The minimum direct gap of crystals of space group Cm that contain sulfur: a screening for a target value

The search covers 12 crystals of space group Cm that contain sulfur. The target is a minimum direct gap of 0.517 eV with a tolerance of 0.070 eV, and each candidate is calculated singly with PBE in GPAW. All calculations start from structures that had been relaxed with PBEsol.

The following table gives the known mean atomic mass of each candidate.

| candidate | mean atomic mass (u) |
|---|---|
| AlGaIn2S6 | 52 |
| ZnCd6S7 | 69 |
| AlGaS3 | 39 |
| Zn4Se3S | 66 |
| HgPb5Te5S | 159 |
| KPH2SO3 | 19 |
| MgCdS2 | 50 |
| HfSeS | 97 |
| Cd5HgTe5S | 119 |
| Mg2ZnHgS4 | 55 |
| Mg6TeSe2S3 | 44 |
| CdHgS2 | 94 |

For crystals of space group Cm that contain sulfur, the minimum direct gap has mostly decreased as the mean atomic mass increased in earlier results. The choice of the next candidate follows this pattern.

First, Mg6TeSe2S3 is examined. Its minimum direct gap is 2.110 eV.

Too high a value calls for a higher mean atomic mass. The candidate CdHgS2, with 94 u, is calculated next and gives 0.344 eV.

This result is too low. A crystal with a lower mean atomic mass is taken next. This is ZnCd6S7, with a mean atomic mass of 69 u, and it gives 1.238 eV.

The search ends without a match. The results so far and the rule that guided the search put the mean atomic mass of the wanted crystal between 69 u and 94 u. None of the untried candidates falls in that range. The closest result was that of CdHgS2, at 0.344 eV.